**Which strain along [11-20] under uniaxial stress gives CoNi2Cu (R3m) the wanted uniaxial stress**

To find the strain along [11-20] under uniaxial stress at which CoNi2Cu (R3m) has a uniaxial stress of 4.2 GPa (within 0.5 GPa), I ran EAM calculations in LAMMPS 22 Jul 2025. Runs are restricted to the following settings: -2.4, -1.2, +1.2 and +2.4 %.

The first run, at -1.2 %, gives -2.7 GPa.

So far the value is too low. The next setting follows from the fact that more stretching needs more tensile stress, which points to +2.4 %. Its result is 4.0 GPa. That meets the target within the tolerance, and the search ends there.